# Finding the biaxial strain in the (10-10) plane that gives AlGaPN (P3m1) a set density

Goal: a density of 3.941 g/cm³ ± 0.006 g/cm³ for AlGaPN (P3m1), by varying the biaxial strain in the (10-10) plane. Calculations: PET-OMAD-S, UPET 0.3.1. The search is restricted to the settings -3, -2, -1 and 0 %.

The run at 0 % comes out at 3.809 g/cm³. Because stretching a crystal usually lowers its density, a value that is too low calls for −1 %. Result: 3.853 g/cm³. A straight line through the last two runs reaches the target near −3.0 %. The nearest available setting, −3 %, gives 3.939 g/cm³. This is within the tolerance of the target, so the search ends.

The table lists every run above in order of execution.

```
strain (%)	density (g/cm³)
0	3.809
-1	3.853
-3	3.939
```